Using PBEsol in Quantum ESPRESSO, I search for the pressure at which the linear thermal expansion coefficient at 300 K of BeO (wurtzite) equals 3.69 ×10⁻⁶/K, within 0.06 ×10⁻⁶/K. The settings at which I am able to carry out runs are 0, 3, 6 and 12 GPa.

I start with a run at 0 GPa and obtain 4.34 ×10⁻⁶/K. My first run used a setting at the end of the range, and its value came out too high. Only settings on one side remain, so I try 3 GPa next, which gives 4.01 ×10⁻⁶/K. The linear estimate from the last two runs puts the target at about 5.9 GPa. The nearest setting I can use is 6 GPa, and there I get 3.66 ×10⁻⁶/K. That is close enough to the target of 3.69 ×10⁻⁶/K, and I stop after three runs.